# Reaching a target electronic permittivity for ZnBeTeSe (Pmm2) by varying the biaxial strain in the (010) plane

To find the biaxial strain in the (010) plane for which the electronic permittivity of ZnBeTeSe (Pmm2) equals 6.75 within 0.01, we run a series of r2SCAN calculations in the unnamed code. Runs can be carried out at -3, -2, -1 and 0 % but not in between or beyond these settings.

At -3 %, the starting point, the result is 6.82.

Next came -1 %, which gave 6.74. It was chosen because the first run, made at the outermost setting, had produced a value that was too high, leaving only the settings on one side. That is within the tolerance, so the search stops here.